This section seeks, among 11 crystals of space group Cm, one whose minimum direct gap is 2.12 eV within 0.06 eV. Each candidate is calculated in turn with SCAN in VASP. Prior to the calculations reported here, each structure was relaxed with PBEsol. Each candidate's mean atomic mass is known in advance, as the following table shows.

```
candidate      mean atomic mass (u)
CdSnO3                        55.82
CdSiO3                        37.70
Cd4HgSe5                     104.51
Cd4HgTe5                     128.82
Al2In4Sb2AsP3                 77.05
Al6PN5                        21.91
Zn2CdO3                       48.53
Cd4HgS5                       81.05
ZnCd4SeS4                     72.22
AlGa3As2P2                    55.99
Zn2Al3InO8                    32.47
```

The choice of the next candidate draws on earlier results for crystals of space group Cm: there, a higher mean atomic mass mostly accompanies a smaller minimum direct gap.

Starting with CdSnO3, the calculation gives 0.63 eV.

The result is too low, so the next candidate should have a lower mean atomic mass: Zn2Al3InO8, at 32.47 u, which gives 2.69 eV.

According to a linear estimate from the last two results, the target lies at a mean atomic mass of about 38.93 u. Among those left, CdSiO3 is nearest (37.70 u) and gives 1.23 eV.

Taken together, the three runs narrow the expected mean atomic mass of the wanted crystal to the range between 32.47 u and 37.70 u, with 2.12 eV as the aim. None of the candidates not yet tried lies in that range, so the search stops here. The closest value obtained was 2.69 eV, for Zn2Al3InO8.